We look for the biaxial strain in the (001) plane that brings the minimum direct gap of Al2GaIn2P5 (Cm) to 1.697 eV, within 0.004 eV, using AM05 calculations in SIESTA. Before these calculations, PBE relaxes the crystal structures. Each candidate setting must come from this list: -3, -2, -1 and 0 %.

The search opens at 0 % with a result of 1.614 eV. The search starts at an extreme setting, and the value there is too low. That leaves only one direction to go. Setting −2 % comes next and yields 1.688 eV. We continue in the same direction to −3 % and obtain 1.698 eV. This result lies close enough to the target of 1.697 eV, and the search ends after three runs.